In this exercise we ask at which share of Co replaced by Mn the density of states near the Fermi level of Fe4Co3Pt (P4/mmm) reaches 1.141 states/eV per atom, within 0.020 states/eV per atom. We answer it with PBE calculations in VASP 6.6.1. Keep in mind that results can be obtained for 0, 33.3, 66.7 and 100 % only, so those are the settings we can check.

We start at 0 %. The result is 0.923 states/eV per atom. We began at one end of the range and got a value below the target. The search can only continue in one direction now. Trying 33.3 % gives 0.971 states/eV per atom. We moved in the right direction, just not far enough. The next run, at 66.7 %, gives 1.141 states/eV per atom. That is within the tolerance of the target, so no further runs are needed.